The question addressed here is which biaxial strain in its plane gives BN (single layer) a maximum zone-centre phonon frequency without LO shift of 1252 cm⁻¹, with a tolerance of 8 cm⁻¹. The answer is obtained from PBEsol calculations in VASP. Calculations are available only at the following settings: -1, 0, +1 and +2 %.

At 0 %, the starting point, the calculation returns 1359 cm⁻¹.

As the value is too high and its dependence on the setting is not yet known, the next run is made at −1 %, with the result 1416 cm⁻¹.

A linear estimate based on the last two results places the target near +1.9 %. The run is made at the closest available setting, +2 %, and yields 1252 cm⁻¹.

As this lies within the tolerance, the search terminates here.